At which biaxial strain in the (001) plane does the volume per atom of Ti2Si2SN4O (Cm) come to 12.64 Å³, within 0.02 Å³? Calculations with MACE-MPA-0+D3(BJ) in MACE answer this. The available settings are limited to -1.5, -1, -0.5 and 0 %, and no runs are possible between or beyond them.

The search begins at 0 %. The result is 12.98 Å³. With the result too high, the choice of the next setting follows from the fact that stretching a crystal usually gives it more volume. Running -1 % gives 12.75 Å³. A linear estimate from the last two runs puts the target at about -1.48 %. We run the nearest available setting, -1.5 %, and get 12.64 Å³. At -1.5 %, the result is 12.64 Å³, which meets the target. The search took three runs.